### Finding the biaxial strain in the (0001) plane that gives Pd6SiGe2 (P-62m) a chosen mean nearest-neighbour distance

Wanted is the biaxial strain in the (0001) plane at which the mean nearest-neighbour distance of Pd6SiGe2 (P-62m) comes to 2.549 Å, give or take 0.002 Å. The answer comes from calculations with PBE in VASP. Results can be obtained at 0, +1.2, +2.4 and +3.6 % only.

At 0 %, the first calculation gives 2.524 Å. So far the value is too low. It is known that stretching a crystal usually moves its atoms apart. This points to +1.2 % as the next setting. The result is 2.537 Å.

By a straight line through the last two results, the target lies at about +2.3 %. The nearest setting available is +2.4 %. There the result is 2.549 Å. This is within the tolerance of the target. The search ends with three runs in total.